### Search over pressure for a set minimum direct gap of SrCaSn2O6 (Fm-3m)

Aim: find the pressure at which SrCaSn2O6 (Fm-3m) has a minimum direct gap of 2.570 eV (tolerance 0.030 eV). Method: r2SCAN, run in VASP. Calculations are limited to the settings 0, 2.5, 5 and 7.5 GPa.

First run at 0 GPa: 2.355 eV. A value below the target at the end of the range leaves only one direction open. The run with 2.5 GPa comes next and gives 2.555 eV. Inside the tolerance, so search finished. Total: two runs.